A search among crystals of space group P3m1 for a target density

This section searches 11 crystals of space group P3m1 for one whose density equals 4.254 g/cm³, allowing a deviation of 0.200 g/cm³. Each candidate is calculated separately in VASP 6.6.1 with PBE+D3(BJ). Each candidate is listed below together with its mean atomic mass, which is already known.

| candidate | mean atomic mass (u) |
|---|---|
| In2Se2S | 83.93 |
| Zr2VTe3Se3 | 94.79 |
| AlInAsP | 61.92 |
| HfPbN2 | 103.43 |
| Sn2I3Br | 116.34 |
| TaReSe3S | 106.02 |
| ScInGeS | 66.12 |
| Mo2Sn2Se7S | 84.51 |
| Bi2TeSe | 156.13 |
| Bi4P2Te5Se | 134.57 |
| In5Ag4Au3 | 133.04 |

For crystals of space group P3m1, previous results suggest that the mean atomic mass and the density tend to rise together: those with a higher mean atomic mass mostly have a higher density. This serves as a guide in the present search.

As the first candidate, Sn2I3Br is calculated, yielding a density of 4.993 g/cm³. This value is too high, so a crystal with a lower mean atomic mass is considered next: TaReSe3S, whose mean atomic mass is 106.02 u. It gives 8.902 g/cm³. With TaReSe3S, the result diverged from the target in spite of the rule of thumb, which suggests that more than the mean atomic mass is involved. Since the result exceeds the target, the next candidate is chosen with a lower mean atomic mass. This is AlInAsP, with a mean atomic mass of 61.92 u, and its calculation yields 4.277 g/cm³. The deviation from the target lies within the tolerance. This crystal is accordingly the one sought, found after three runs.